# Finding the pressure that sets the volume per atom of ZrRuBi (P-62m)

Goal: the pressure where ZrRuBi (P-62m)'s volume per atom comes to 19.68 Å³, within 0.05 Å³. Calculations are done with PET-OMat-S in UPET 0.3.1. We can run the calculation at 0, 2, 4, 6 and 8 GPa only.

We begin at 0 GPa and get 20.47 Å³.

The current value is too high. Physics tells us that pressure lowers the volume per atom. This points to 2 GPa, which gives 20.18 Å³.

The last two runs give a straight line. It reaches the target at about 5.4 GPa. We run at 6 GPa, the nearest setting, and get 19.67 Å³.

This is within the tolerance of the target value. We stop here after three runs.